### Locating a target ionisation energy within films that contain aluminium

This search determines which of 11 films that contain aluminium reaches an ionisation energy of 5.144 eV within 0.030 eV. The ionisation energy is obtained with PBE in GPAW 26.7.0, for one candidate per run. Prior to these calculations, all structures were relaxed with PBEsol. The band gap of each candidate, known from earlier calculations, is listed below.

```
candidate,crystal structure,film,band gap (eV)
Al2Ga3Sb5(100),Imm2,4.3 Å,1.23
Al3SbAsP(010),Cm,6.1 Å,0.17
Al2InAs3(11-20),P3m1,4.1 Å,1.78
Al2In3As2P3(010),Cm,6.1 Å,0.52
Al3AsP2(010),Imm2,17.6 Å,0.96
ScAlTeC(11-20),R3m,15.2 Å,0.50
AlPO4(100),I-4,7.6 Å,3.72
AlGa2AsP2(010),Cm,7.8 Å,1.18
AlGa2In3P6(100),C2,6.0 Å,0.74
AlInSbN(11-20),P3m1,3.9 Å,1.62
Al4GaSb5(100),Imm2,8.7 Å,0.72
```

Among films that contain aluminium, a larger band gap has mostly gone with a higher ionisation energy in earlier results. The next candidate is chosen on this basis.

The first candidate is ScAlTeC(11-20). Its ionisation energy is 4.520 eV.

The value is too low. AlGa2AsP2(010), with its larger band gap of 1.18 eV, is calculated next and yields 5.369 eV.

Joining the last two results by a straight line gives a band gap of about 1.00 eV for the target. The closest candidate left is Al3AsP2(010), at 0.96 eV, which yields 5.373 eV.

The value for Al3AsP2(010) deviates from the trend expected from its band gap. Factors other than band gap evidently contribute. The search goes on. Since the value exceeds the target, the search moves to a smaller band gap. AlGa2In3P6(100), at 0.74 eV, gives 5.390 eV.

AlGa2In3P6(100) moves the result in the wrong direction. The rule based on band gap does not hold in this case, and the search is continued. To lower the result, Al2In3As2P3(010) is chosen, whose band gap is smaller (0.52 eV). Its value is 5.155 eV.

This crystal is the one sought, and the search ends.